## Setting the minimum optical phonon frequency of Al2CoAg (P4/mmm) by varying the biaxial strain in the (001) plane

Calculations with PBEsol in VASP 6.6.1 are used to find the biaxial strain in the (001) plane at which Al2CoAg (P4/mmm) has a minimum optical phonon frequency of 84.6 cm⁻¹, to within 0.4 cm⁻¹. No settings other than -3.6, -2.4, -1.2 and 0 % were considered in the runs.

At 0 %, the first run yields 91.0 cm⁻¹. The first run was made at the extreme setting and gave a value that is too high, so only settings on one side remain. The next run, at -1.2 %, gives 87.2 cm⁻¹.

From the last two runs, a straight line suggests about -2.0 %. The closest setting available is -2.4 %, which yields 84.8 cm⁻¹. This result lies within the tolerance, so no further runs are made.

For reference, the runs are collected below in chronological order.

```
strain (%)  min. optical phonon at Γ (cm⁻¹)
0                                      91.0
-1.2                                   87.2
-2.4                                   84.8
```